We look for the strain along [001] under uniaxial stress that brings the uniaxial stress of Ge3SnO8 (P2) to 6.784 GPa, to within 0.700 GPa, calculating with rigid-ion Morse in LAMMPS. The settings available for the runs were -2, -1, +1 and +2 %, and no others.

At +1 %, the first calculation gives 3.543 GPa. The value so far is too low. Since more stretching needs more tensile stress, the next setting should lie on the side that corrects this, so we try +2 %, which gives 6.854 GPa. Since the result now agrees with the target within the tolerance, no further runs are needed. If we interpolate between the runs, a value of exactly 6.784 GPa would lie near +1.98 %.